The thickness of a film with (110) faces is sought at which the minimum direct gap of CdS (zinc blende) comes to 1.550 eV, within 0.010 eV. The minimum direct gap is calculated with PBEsol in VASP. Restriction: the setting is limited to 6.2, 8.3, 10.4 and 12.5 Å.

Starting at 12.5 Å: 1.472 eV.

Since the first run already sat at an end of the range and came out too low, every remaining candidate lies on one side of it. Next: 10.4 Å. Result: 1.547 eV.

This is close enough to the target, and the search ends here after two runs.